Among 15 films that contain chlorine, I searched for one with an electron affinity of 4.4 eV, within 0.1 eV. The calculations used PBE in VASP 6.6.1, one candidate per run. From earlier calculations we have the band gap for each candidate:

| candidate | crystal structure | film | band gap (eV) |
|---|---|---|---|
| LiAg3Cl4(100) | C2/m | 19.1 Å | 1.613 |
| Li4BrCl3(11-20) | R-3m | 7.4 Å | 4.752 |
| KNa2Cl3(110) | – | 8 Å, Na at the surface | 3.411 |
| Li2BrCl(110) | P4/mmm | 5.3 Å | 5.311 |
| Tl2SnCl6(111) | Fm-3m | 5.9 Å | 2.793 |
| BaSrCl2F2(110) | Imma | 4.3 Å | 5.515 |
| LiCl(10-10) | wurtzite | 6.8 Å | 5.831 |
| Cs2CdCl4(100) | I4/mmm | 10.8 Å | 3.152 |
| CsClO4(001) | F-43m | 12.1 Å | 5.223 |
| Li4Cl3F(10-10) | – | 14 Å, F at the surface | 5.760 |
| CsCl(001) | rock salt | 10.6 Å | 4.604 |
| CuBiSCl2(100) | Cmcm | 6.0 Å | 1.369 |
| BaSrCl4(110) | – | 10 Å, Sr at the surface | 4.563 |
| Ag2BrCl(11-20) | R-3m | 4.1 Å | 2.864 |
| AlCuNCl(11-20) | P3m1 | 8.1 Å | 1.240 |

The choice was guided by earlier results for films that contain chlorine. In those, a larger band gap mostly came with a smaller electron affinity.

I started with Li4BrCl3(11-20), which gives 1.8 eV.

That is too low. So the next candidate has a smaller band gap: CuBiSCl2(100), at 1.369 eV. It gives 4.5 eV.

So this is the crystal that meets 4.4 eV.